The aim is to find, among 11 films with (100) faces, a crystal whose ionisation energy is 5.29 eV within 0.20 eV. Each candidate is calculated in turn with PBEsol in SIESTA.

Earlier calculations supply the band gap for all candidates, which are listed here.

```
candidate       crystal structure              film  band gap (eV)
Si3Sn(100)                   Pmma   4.0 Å, H-capped           1.85
SiGeO4(100)               P-42_1m             8.6 Å           2.84
ZrO2(100)                P4_2/nmc             7.2 Å           3.36
SiSn(100)                    Pmm2  14.7 Å, H-capped           0.81
InBAsP(100)                Pmn2_1             5.5 Å           0.37
AlIn4SbP4(100)                I-4             9.3 Å           0.92
Al2O3(100)                   C2/m            11.5 Å           4.36
SiO2(100)                  rutile             4.2 Å           4.49
Li3PS4(100)                 I-42m            13.9 Å           2.13
SiGeSn(100)                  C2/m  18.6 Å, H-capped           0.27
Zn3Te2Se(100)                Imm2             8.4 Å           2.19
```

Among films with (100) faces, a larger band gap mostly goes with a higher ionisation energy, according to earlier results. The choice of candidate follows this.

SiGeO4(100) comes first. Its ionisation energy is 8.26 eV. Since the value is too high, SiGeSn(100) follows, with its smaller band gap of 0.27 eV. The result is 4.32 eV. A linear estimate puts the target near a band gap of 0.90 eV, so AlIn4SbP4(100), the nearest remaining at 0.92 eV, comes next. The result is 4.45 eV. Since the value is too low, Si3Sn(100) follows, with its larger band gap of 1.85 eV. The result is 5.01 eV. Linear estimate from the last two results: a band gap of about 2.32 eV. The closest remaining candidate is Zn3Te2Se(100), at 2.19 eV, giving 5.36 eV. Its result matches the target of 5.29 eV within the tolerance, and the search stops after five runs.